Problem: find one of 11 films with (10-10) faces with a surface energy of 1.81 J/m², allowing 0.10 J/m². Calculations use PBEsol in Quantum ESPRESSO, one candidate at a time.

The table lists the mean nearest-neighbour distance of every candidate, taken from earlier calculations.

```
candidate       crystal structure    film  mean nearest-neighbour distance (Å)
HfTa2C3(10-10)              P-3m1  11.0 Å                                 2.11
WN(10-10)                wurtzite   5.0 Å                                 1.91
CdNiSn2(10-10)              P-3m1   3.7 Å                                 2.59
LiCdCu2(10-10)           P6_3/mmc   3.7 Å                                 2.46
ZnAu(10-10)             NiAs type  10.2 Å                                 2.58
ZnS(10-10)               wurtzite  13.1 Å                                 2.28
ZnSe(10-10)              wurtzite   3.5 Å                                 2.37
Ni2Ge(10-10)             P6_3/mmc   3.4 Å                                 2.33
Nb2CN(10-10)                 R-3m   5.4 Å                                 2.02
BN(10-10)                wurtzite  13.2 Å                                 1.52
GaN(10-10)               wurtzite  11.0 Å                                 1.89
```

Among films with (10-10) faces, a larger mean nearest-neighbour distance mostly goes with a lower surface energy, according to earlier results. The search uses this rule.

We begin with CdNiSn2(10-10) and obtain 0.83 J/m². The result falls short of the target. We therefore choose ZnS(10-10), whose mean nearest-neighbour distance is smaller (2.28 Å), and obtain 0.48 J/m². Contrary to the expected trend, ZnS(10-10) lies further from the target. The mean nearest-neighbour distance alone does not decide the outcome, and we proceed. To raise the value, a crystal with a smaller mean nearest-neighbour distance is taken: WN(10-10), at 1.91 Å. Its result is 1.40 J/m². This is too low, so a crystal with a smaller mean nearest-neighbour distance is tried next: GaN(10-10), whose mean nearest-neighbour distance is 1.89 Å. It gives 1.77 J/m². This crystal is the one sought, and the search ends.